The question was what strain along [010] under uniaxial stress brings the density of NbPSe (Immm) to 6.54 g/cm³, give or take 0.01 g/cm³. I searched for the answer with PBEsol in the unnamed plane-wave code. Runs are possible only at 0, +1, +2 and +3 %.

The first calculation was at 0 %. It came out at 6.60 g/cm³.

The last result was too high, and since stretching a crystal usually lowers its density, +2 % was the sensible next setting. That run gave 6.54 g/cm³.

This is close enough to 6.54 g/cm³, and the search ended with that run.